In this search, the setting that changes is the biaxial strain in the (001) plane, and the goal is a volume per atom of 10.525 Å³ for ZrSi5N8 (I-4), within 0.010 Å³. All runs use PET-OMAD-S in UPET. The calculations can only be carried out at a fixed set of settings, namely -1.5, -0.75, 0, +0.75 and +1.5 %.

The search opens at 0 %, with a result of 10.557 Å³.

It is known that stretching a crystal usually gives it more volume. Because the result obtained so far is too high, the next run uses -0.75 %, and it yields 10.501 Å³.

The target of 10.525 Å³ lies between the results for -0.75 % and 0 %, two neighbouring settings, but neither of them comes within the tolerance. The closer of the two is -0.75 %, with 10.501 Å³. A straight line drawn between the two results would reach the target at about -0.43 %.